A crystal of required band gap, sought among crystals of space group Cm

Among 14 crystals of space group Cm, one is sought whose band gap lies within 0.070 eV of 0.678 eV. The band gap is obtained candidate by candidate from PBE+D3(BJ) calculations in GPAW. The calculations start from structures relaxed beforehand with PBE. For all candidates the mean atomic mass is available in advance:

| candidate | mean atomic mass (u) |
|---|---|
| Al3Ga3Bi2SbAs3 | 87.9 |
| AlGa3Se6 | 71.0 |
| Al6SbAs3P2 | 47.5 |
| In5Sb2As2P | 99.8 |
| Ga5Sb2As2P | 77.3 |
| Al5Sb2As2P | 55.9 |
| AlGa3AsP3 | 50.5 |
| AlB7N8 | 13.4 |
| Ga3In3Sb4As2 | 99.2 |
| ZnGa2Cd2GeO8 | 45.0 |
| MgZn3O4 | 35.6 |
| Al2Ga5InN8 | 39.3 |
| AlGaIn2As2P2 | 67.3 |
| MgZn3Te4 | 91.4 |

In earlier results for crystals of space group Cm, those with a higher mean atomic mass have mostly shown a smaller band gap. The search makes use of this.

The first calculation, for In5Sb2As2P, yields 0.000 eV. With the result below the target, Ga5Sb2As2P follows, having a mean atomic mass of 77.3 u, which is lower. Its result is 0.000 eV. The value lies below the target, so AlGa3AsP3, whose mean atomic mass of 50.5 u is lower, is calculated next, giving 1.348 eV. Linear estimation from the last two results points to a mean atomic mass near 63.8 u. AlGaIn2As2P2, whose mean atomic mass is 67.3 u, is the closest left, and it gives 0.609 eV. The result falls within the tolerance of the target, so this is the crystal being sought.